Screening crystals of space group P6_3mc that contain oxygen for maximum zone-centre phonon frequency without LO shift

Which of 10 crystals of space group P6_3mc that contain oxygen has a maximum zone-centre phonon frequency without LO shift of 1018.7 cm⁻¹, to within 20.0 cm⁻¹? The maximum zone-centre phonon frequency without LO shift is obtained candidate by candidate from SevenNet-l3i5 calculations in SevenNet.

Each candidate's mean nearest-neighbour distance has been determined in earlier calculations. The values are as follows.

```json
[
  {"candidate": "SiPb6O8", "mean nearest-neighbour distance (Å)": 2.028},
  {"candidate": "AlNO4", "mean nearest-neighbour distance (Å)": 1.431},
  {"candidate": "VAlO4", "mean nearest-neighbour distance (Å)": 1.733},
  {"candidate": "TiSiO4", "mean nearest-neighbour distance (Å)": 1.663},
  {"candidate": "MgCd4O5", "mean nearest-neighbour distance (Å)": 2.156},
  {"candidate": "Mg2Hf3O8", "mean nearest-neighbour distance (Å)": 2.063},
  {"candidate": "ZnO", "mean nearest-neighbour distance (Å)": 2.004},
  {"candidate": "Mg2Ge3O8", "mean nearest-neighbour distance (Å)": 1.935},
  {"candidate": "SiGe6O8", "mean nearest-neighbour distance (Å)": 1.845},
  {"candidate": "SnSiO4", "mean nearest-neighbour distance (Å)": 1.670}
]
```

In earlier work on crystals of space group P6_3mc that contain oxygen, crystals with a larger mean nearest-neighbour distance were mostly found to have a lower maximum zone-centre phonon frequency without LO shift. The search uses this tendency to select candidates.

The search begins with Mg2Ge3O8, whose maximum zone-centre phonon frequency without LO shift comes out as 733.4 cm⁻¹. The value lies below the target. The search therefore moves to TiSiO4, with a smaller mean nearest-neighbour distance of 1.663 Å, and obtains 1058.3 cm⁻¹. Joining the two latest results by a straight line gives a mean nearest-neighbour distance of roughly 1.696 Å for the target. Among those left, SnSiO4 (1.670 Å) is nearest, and its result is 1086.0 cm⁻¹. With SnSiO4, the result moves away from the target, which shows that the mean nearest-neighbour distance is not all that counts. The search is continued. As the result exceeds the target, the next candidate has a larger mean nearest-neighbour distance. This is VAlO4, at 1.733 Å, which gives 1022.3 cm⁻¹. With its result inside the tolerance, this crystal is the one sought, and no further candidates are examined.